To determine which of 14 elemental crystals has a Debye temperature of 253.24 K (tolerance 10.00 K), successive CHGNet 0.3.0 calculations were performed in the chgnet package, one candidate at a time. The table below gives the volume per atom of every candidate as known from previous calculations.

| candidate | volume per atom (Å³) |
|---|---|
| C (diamond) | 5.70 |
| Al (hcp) | 16.62 |
| Al (P6_3/mmc) | 16.59 |
| Sc (fcc) | 24.65 |
| Zr (P6/mmm) | 23.17 |
| Ni (fcc) | 10.75 |
| Pd (fcc) | 15.44 |
| Ta (bcc) | 18.36 |
| Co (hcp) | 10.90 |
| Si (R-3) | 18.54 |
| W (bcc) | 16.16 |
| Ir (fcc) | 14.56 |
| Ti (P6/mmm) | 17.38 |
| Ti (hcp) | 17.44 |

Among elemental crystals, earlier results show that a larger volume per atom generally goes with a lower Debye temperature. This trend guided the choice of candidates.

1. The search started with Ni, yielding 417.90 K.
2. Since the value was too high, Ir was calculated next, its volume per atom of 14.56 Å³ being larger. The result was 257.46 K.

This crystal thus satisfies the target of 253.24 K and concludes the search.